At which biaxial strain in the (001) plane does the in-plane stress of TiO2 (Pbca) reach −3.677 GPa, within 0.300 GPa? To answer this I ran calculations with CHGNet 0.3.0 in the chgnet package. Only the settings -1.5, -0.75, +0.75 and +1.5 % can be run, and no values in between.

I began at −0.75 %, which gave −1.737 GPa.

With the result too high, I relied on the fact that more stretching needs more tensile stress. That points towards −1.5 %, which gave −3.487 GPa.

As this is within the tolerance, no further runs were needed. The search took two runs in total.